# Search over strain along [1-100] under uniaxial stress for the volume per atom of ZnS (P6_3mc)

The strain along [1-100] under uniaxial stress giving ZnS (P6_3mc) a volume per atom of 18.94 Å³ (within 0.01 Å³) is sought. Each run uses PBEsol in Quantum ESPRESSO 7.5. Runs are available only at -3, -2, -1 and 0 %.

The first calculation, at 0 %, gives 19.17 Å³. Value so far is too high. Since stretching a crystal usually gives it more volume, the next setting is −2 %, which gives 19.01 Å³.

Estimate by straight line: −2.9 %. Next run at −3 %: 18.94 Å³. The result is close enough to 18.94 Å³. Search ends.

Table of runs, in the sequence in which they were carried out:

```
strain (%)  volume per atom (Å³)
0                          19.17
−2                         19.01
−3                         18.94
```